# Screening of films that contain carbon for a given minimum direct gap

Calculations with PBE in VASP 6.6.1 are used to find which of 10 films that contain carbon has a minimum direct gap of 1.772 eV to within 0.100 eV, treating one candidate at a time. For each candidate, the mean nearest-neighbour distance has already been calculated. The values are as follows.

| candidate | crystal structure | film | mean nearest-neighbour distance (Å) |
|---|---|---|---|
| MgCO3(110) | Pnma | 7.0 Å | 1.4335 |
| Li2CO3(001) | C2/c | 5.8 Å | 1.4922 |
| CaC2(001) | Cmcm | 9.5 Å | 1.7367 |
| LiBC5(010) | Amm2 | 11.5 Å | 1.5287 |
| Ag2CO3(001) | P2_1/m | 5.0 Å | 1.5633 |
| SiPbC2(11-20) | P3m1 | 5.1 Å | 1.8503 |
| HfC(110) | zinc blende | 3.6 Å | 2.0636 |
| Si5SnC2(010) | Cm | 3.6 Å | 1.9509 |
| CaBe2CS(11-20) | P3m1 | 6.9 Å | 1.9158 |
| Ca4TeCI2(010) | C2/m | 4.2 Å | 2.6177 |

In earlier results for films that contain carbon, the mean nearest-neighbour distances and minimum direct gaps mostly move in opposite directions: a larger mean nearest-neighbour distance goes with a smaller minimum direct gap. The search draws on this. The first calculation concerns CaC2(001). Its minimum direct gap comes out at 0.786 eV. The result lies below the target. Moving to a smaller mean nearest-neighbour distance, the next candidate is Li2CO3(001) (1.4922 Å), which gives 5.066 eV. A linear estimate through the last two points indicates a mean nearest-neighbour distance of about 1.6804 Å for the target. The remaining candidate nearest to this is Ag2CO3(001), at 1.5633 Å, which gives 1.828 eV. This lies within the tolerance, and the crystal is accordingly the one being looked for.